This search looks for the biaxial strain in the (0001) plane at which ReMoSeS3 (P3m1) has a strain normal to the plane of −1.1 %, within 0.2 %. Each run uses PBE+D3(BJ) in VASP 6.6.1. Runs are available only at -3, -1.5, +1.5 and +3 %.

The search starts at +3 %. The result is −2.4 %. The last result was too low. The next setting was chosen on the side indicated by a known effect. That effect is that a crystal that is stretched in a plane usually gets thinner across it. With +1.5 %, the value is −1.2 %. This is within the tolerance of the target, so the search stops.